# Tuning the volume per atom of In4As3P (R3m) by pressure

This search concerned the pressure needed for In4As3P (R3m) to reach a volume per atom of 26.63 Å³, within 0.08 Å³. The volume per atom was calculated with PET-OMAD-S, using UPET. The calculations were restricted to the settings 0, 1, 2 and 4 GPa, and no other values were accessible.

At 0 GPa, the first run gave 27.52 Å³.
The result up to this point had been too high. As pressure lowers the volume per atom, 1 GPa lay on the side that should correct this, and it gave 27.05 Å³.
A linear estimate from the last two runs put the target at about 1.9 GPa, so the next run was made at the nearest available setting, 2 GPa. It gave 26.62 Å³.
That value was close enough to 26.63 Å³, and no further runs were made. In total the search took three runs.